**Finding the biaxial strain in the (0001) plane that gives LuYN2 (P-3m1) a chosen volume per atom**

PBEsol calculations in VASP are used to find the biaxial strain in the (0001) plane at which the volume per atom of LuYN2 (P-3m1) equals 13.67 Å³ to within 0.04 Å³. Runs are available at -1.2, 0, +1.2 and +2.4 % and at no other settings.

A first calculation at +2.4 % returns 14.18 Å³.

The value obtained so far is too high. Since stretching a crystal usually gives it more volume, the next run uses 0 %, which gives 13.68 Å³.

The run at 0 % gives 13.68 Å³, which meets the target of 13.67 Å³. The search took two runs.